Which of 13 films with (110) faces has an ionisation energy of 5.194 eV, within 0.200 eV? The ionisation energy is calculated one candidate at a time with r2SCAN in VASP. Structures were taken from an earlier relaxation with PBEsol.

Earlier calculations provide the band gap for all candidates. They are listed here.

| candidate | crystal structure | film | band gap (eV) |
|---|---|---|---|
| Al2SbAs(110) | – | 8 Å, Sb at the surface | 0.74 |
| Ge2N2O(110) | Cmc2_1 | 19.7 Å | 2.56 |
| GeS2(110) | I-42d | 13.8 Å | 2.33 |
| ZrSiO4(110) | – | 9 Å, O at the surface | 4.82 |
| YbH2(110) | Pnma | 4.4 Å | 3.45 |
| SnO2(110) | rutile | 10.1 Å | 1.13 |
| CaH2(110) | fluorite | 5.7 Å | 1.87 |
| ScInN2(110) | P4/mmm | 11.4 Å | 0.42 |
| MgF2(110) | rutile | 13.1 Å | 6.85 |
| Al5Ga2N7(110) | – | 11 Å, Ga at the surface | 2.88 |
| AlSb(110) | zinc blende | 10.9 Å | 0.72 |
| LiAsSe2(110) | C2/m | 16.3 Å | 0.31 |
| MgCdSe2(110) | I-42d | 4.2 Å | 2.91 |

Earlier data on films with (110) faces show a trend. A larger band gap mostly comes with a higher ionisation energy. GeS2(110) is calculated first. The ionisation energy is 6.920 eV. The result exceeds the target. We move to ScInN2(110), with a smaller band gap of 0.42 eV, and get 3.859 eV. From a straight line through the last two points, the target lies near a band gap of 1.25 eV. We take SnO2(110), at 1.13 eV, and get 7.573 eV. The linear estimate for the band gap is about 0.68 eV. AlSb(110) comes closest among the remaining candidates, at 0.72 eV. Result: 5.074 eV. That is within the tolerance, so this crystal is the one sought. The search took four runs.